## Searching over the strain along the line at right angles to a shortest lattice vector under uniaxial stress for a chosen band gap of VReSe2S2 (single layer)

Here the goal is a band gap of 1.006 eV for VReSe2S2 (single layer), within 0.005 eV, and the setting to vary is strain along the line at right angles to a shortest lattice vector under uniaxial stress. All runs use PBE in VASP 6.6.1. The available runs are at -1, -0.5, 0, +0.5 and +1 %, and computing at any other setting was not possible.

First try: 0 %, which gives 1.062 eV.

Since the value is too high and a single point gives no direction, I tried +1 % next, which gives 1.009 eV. Done: +1 % gives 1.009 eV, close enough to 1.006 eV, after two runs.